**A target electron affinity among films with (001) faces**

We seek a crystal with an electron affinity of 1.07 eV, within 0.10 eV, among 13 films with (001) faces. Each candidate is calculated in turn with LDA, using Quantum ESPRESSO.

The starting point is the band gap of each candidate, taken from earlier calculations. The table lists them.

```
candidate     crystal structure                    film  band gap (eV)
ZrO2(001)                P2_1/c                   7.8 Å            3.7
MgZnO2(001)                   –  8 Å, Zn at the surface            1.5
Sc2AlN3(001)               Cmcm                   6.5 Å            0.6
RbKF2(001)                    –  11 Å, K at the surface            5.4
ZrSO(001)                 P2_13                  11.3 Å            1.8
SiO2(001)              P4_12_12                   6.8 Å            3.6
LiF(001)              rock salt                  13.7 Å            7.2
LaYO3(001)                 C2/m                   5.7 Å            3.3
MgCdO2(001)                   –  8 Å, Cd at the surface            0.2
FeS2(001)                     –   8 Å, S at the surface            0.4
NaF(001)              rock salt                   6.8 Å            5.9
Al2O3(001)                 C2/m                   5.4 Å            3.2
RbF(001)              rock salt                   5.5 Å            5.0
```

Earlier work on films with (001) faces links the band gap to the electron affinity inversely. Where the band gap is larger, the electron affinity mostly falls. This guides the selection.

The first candidate is ZrSO(001). Its electron affinity comes out as 3.06 eV. Too high a value calls for a larger band gap. The candidate RbF(001), with 5.0 eV, is calculated next and gives 1.01 eV. With 1.01 eV, RbF(001) meets the target. The search ended after two runs.